Problem: find one of 10 crystals of space group I4/mmm with a minimum direct gap of 5.489 eV, allowing 0.100 eV. Calculations use PBEsol in VASP, one candidate at a time. These calculations start from structures relaxed with r2SCAN. The table lists the known mean atomic mass of every candidate.

```
candidate  mean atomic mass (u)
Sr3Hf2O7                     61
Ba3Zr2S7                     68
Sr3Ti2O7                     39
SiO2                         20
Ca4P2O                       34
Sr3Sn2O7                     51
Ag4WO4                       75
Cs2PdI6                     126
Zr3HfO8                      48
Ba3Zr2O7                     59
```

Among crystals of space group I4/mmm, a higher mean atomic mass mostly goes with a smaller minimum direct gap, according to earlier results. The search uses this rule.

For Ba3Zr2O7, the first candidate, the calculation gives 3.228 eV. The result is below target, so a lower mean atomic mass is called for. SiO2 has 20 u and comes out at 5.523 eV. The search therefore ends with this crystal.